Finding the biaxial strain in the (001) plane that gives Ta2O5 (Cmmm) a set volume per atom

At which biaxial strain in the (001) plane does the volume per atom of Ta2O5 (Cmmm) come to 13.47 Å³, within 0.05 Å³? We find out with PET-MAD-S 1.6 in UPET 0.3.1. Only a fixed set of settings is available: -3.6, -2.4, -1.2 and 0 %.

The search starts at 0 %, with a result of 13.78 Å³.

Physics points the way here: stretching a crystal usually gives it more volume. With the value too high, we pick −2.4 %. The result is 13.16 Å³.

A straight line through the last two runs reaches the target at about −1.2 %. The nearest available setting is −1.2 %. It gives 13.47 Å³.

The result is within the tolerance, so no further run is needed.